Searching films with (10-10) faces for a given ionisation energy

This search goes through 12 films with (10-10) faces for an ionisation energy of 3.9 eV, within 0.1 eV. PBE calculations in GPAW treat one candidate at a time. Earlier calculations give the band gap of each candidate:

\begin{tabular}{lrrr}
\hline
candidate & crystal structure & film & band gap (eV) \\
\hline
C(10-10) & P6\_3/mmc & 8.7 Å, H-capped & 2.2 \\
Sc2AlN3(10-10) & P-3m1 & 10.8 Å & 1.0 \\
ZnS(10-10) & P6\_3mc & 10.0 Å & 1.9 \\
Mg3Te2Se(10-10) & P6\_3mc & 11.7 Å & 2.2 \\
Rb2SnF6(10-10) & P-3m1 & 5.4 Å & 5.2 \\
ZnPbSeS(10-10) & P6\_3mc & 3.4 Å & 1.4 \\
Hg2SeS(10-10) & P6\_3mc & 7.5 Å & 0.4 \\
Zn3Te2S(10-10) & – & 11 Å, S at the surface & 1.3 \\
NaSrP(10-10) & P-62m & 6.7 Å & 0.4 \\
Zn3Se2S(10-10) & P6\_3mc & 10.3 Å & 1.7 \\
LiMgP(10-10) & P-62m & 5.7 Å & 0.4 \\
MgTe(10-10) & P6\_3mc & 4.0 Å & 2.7 \\
\hline
\end{tabular}

Earlier results for films with (10-10) faces suggest that a larger band gap usually comes with a higher ionisation energy. The search uses this.

The search starts with MgTe(10-10), which gives 5.8 eV. The last result is too high. A smaller band gap points to Sc2AlN3(10-10) (1.0 eV), which gives 4.0 eV. That matches 3.9 eV within the tolerance. The search stops after two runs.